# Which of the crystals that contain cadmium has the maximum zone-centre phonon frequency without LO shift we need

Out of 12 crystals that contain cadmium, we want the one with a maximum zone-centre phonon frequency without LO shift of 605.15 cm⁻¹ within 20.00 cm⁻¹. The maximum zone-centre phonon frequency without LO shift comes from r2SCAN calculations in the unnamed code, done candidate by candidate.

For each candidate, the mean nearest-neighbour distance is known from earlier calculations and is given in the following table.

```json
[
  {"candidate": "Cd2HgS3 (Imm2)", "mean nearest-neighbour distance (Å)": 2.55},
  {"candidate": "GaIn3Cd2O8 (R-3m)", "mean nearest-neighbour distance (Å)": 2.10},
  {"candidate": "Mg2Zn3CdO6 (Cm)", "mean nearest-neighbour distance (Å)": 1.98},
  {"candidate": "ZnCd3S4 (P3m1)", "mean nearest-neighbour distance (Å)": 2.46},
  {"candidate": "ZnCdO2 (P4/mmm)", "mean nearest-neighbour distance (Å)": 2.26},
  {"candidate": "Cd8Se3S5 (P3m1)", "mean nearest-neighbour distance (Å)": 2.57},
  {"candidate": "CdCu2SnSe4 (I-42m)", "mean nearest-neighbour distance (Å)": 2.47},
  {"candidate": "CdO2 (Pa-3)", "mean nearest-neighbour distance (Å)": 1.76},
  {"candidate": "CdCN2 (R-3m)", "mean nearest-neighbour distance (Å)": 1.51},
  {"candidate": "CdCu2SiSe2S2 (Fmm2)", "mean nearest-neighbour distance (Å)": 2.28},
  {"candidate": "Zn5Cd2Te6S (R3m)", "mean nearest-neighbour distance (Å)": 2.62},
  {"candidate": "Ti2Cd (I4/mmm)", "mean nearest-neighbour distance (Å)": 2.82}
]
```

A useful guide for crystals that contain cadmium: in earlier results, a larger mean nearest-neighbour distance mostly came with a lower maximum zone-centre phonon frequency without LO shift. We choose candidates with this in mind. We start with Ti2Cd, which gives 281.28 cm⁻¹. The result is below the target. We move to a smaller mean nearest-neighbour distance and pick Cd8Se3S5 (2.57 Å), which gives 291.53 cm⁻¹. Below target, so we go to CdCu2SiSe2S2, whose mean nearest-neighbour distance is smaller at 2.28 Å. Result: 463.20 cm⁻¹. That is too low, so next we take a crystal with a smaller mean nearest-neighbour distance: GaIn3Cd2O8, whose mean nearest-neighbour distance is 2.10 Å. It gives 624.59 cm⁻¹. This is within the tolerance, so the search ends with this crystal after four runs.